**Pressure at which SiS2 (P3_221) attains the wanted lattice parameter c**

The pressure at which the lattice parameter c of SiS2 (P3_221) reaches 6.664 Å within 0.006 Å is sought. It is determined by HISS calculations with the unnamed code. Runs are restricted to 0, 1.5, 3 and 4.5 GPa, and no other settings can be used.

A first run is made at 1.5 GPa, giving 6.709 Å. It is known that pressure usually shortens the lattice parameters. With the current value too high, 4.5 GPa was therefore chosen next, and 6.631 Å was obtained. The linear estimate based on the last two runs is 3.2 GPa. Taking the nearest available setting, 3 GPa, yields 6.668 Å. This result lies within the tolerance of the target value, so no further runs were made.

The runs are summarised in the following table, in order of execution.

| pressure (GPa) | c (Å) |
|---|---|
| 1.5 | 6.709 |
| 4.5 | 6.631 |
| 3 | 6.668 |